Which of 14 crystals that contain magnesium has a band gap of 1.931 eV, within 0.100 eV? The band gap is calculated with r2SCAN+D3(BJ) in VASP, one candidate at a time. The crystal structures had been relaxed beforehand with a different method, r2SCAN. The following table lists the mean atomic mass of each candidate, which is already known.

```
candidate      structure  mean atomic mass (u)
MgSn2Sb2            R-3m                   101
MgAlInO4            Imma                    33
MgZnO2               R3m                    30
MgCuO2            P4/mmm                    30
MgZnO2              P3m1                    30
Mg2Hg2Te3S          Pmm2                   108
MgSn2P2             R-3m                    65
Mg2Cd2Te3S          Pmm2                    86
Mg3Cu3Sb4          P-43m                    75
MgZnGa2In2O8          Pm                    42
MgGeAsP       I2_12_12_1                    51
MgZnO2                Cm                    30
MgZnO2              R-3m                    30
Mg6TeSe3S2          P3m1                    48
```

For crystals that contain magnesium, previous results indicate that the band gap is mostly smaller where the mean atomic mass is higher. Candidates are chosen accordingly.

Starting with MgGeAsP, the result is 1.585 eV. Since the result is too low, MgZnGa2In2O8 is chosen next for its lower mean atomic mass of 42 u. The result is 2.160 eV. Drawing a straight line through the two latest results gives a mean atomic mass of about 46 u. Mg6TeSe3S2, with 48 u, is closest among those left and yields 1.976 eV. With the target at 1.931 eV, this result is close enough, and the search concludes with this crystal.